### Screening crystals of four elements for a wanted formation energy

The question for this entry: which of 9 crystals of four elements has a formation energy of -1.90 eV/atom, within 0.10 eV/atom? We calculate the formation energy with LDA in VASP 6.6.1, one candidate at a time. Below is the mean atomic mass of each candidate, known before the search starts.

| candidate | structure | mean atomic mass (u) |
|---|---|---|
| LaYNb2O8 | C2 | 45 |
| VInPb2O6 | P4/mmm | 68 |
| LiMgAuSn | F-43m | 87 |
| Zn2HgSeS2 | Cm | 79 |
| Co2PtIr2Ru | Pm | 133 |
| LaLuAl2O6 | R32 | 46 |
| Ga3B3Sb5As | Cm | 77 |
| MnAgPtSn | F-43m | 119 |
| Mg2ZnCdO4 | P3m1 | 36 |

A useful guide for crystals of four elements: in earlier results, a higher mean atomic mass mostly came with a higher formation energy. We choose candidates with this in mind.

The first candidate is Co2PtIr2Ru. Its formation energy comes out as 0.06 eV/atom. Too high. The next candidate is LiMgAuSn, with a lower mean atomic mass of 87 u, and it gives -0.48 eV/atom. To bring the value down we choose a lower mean atomic mass: VInPb2O6 has 68 u and gives -1.84 eV/atom. That meets the target of -1.90 eV/atom within the tolerance, and the search stops here.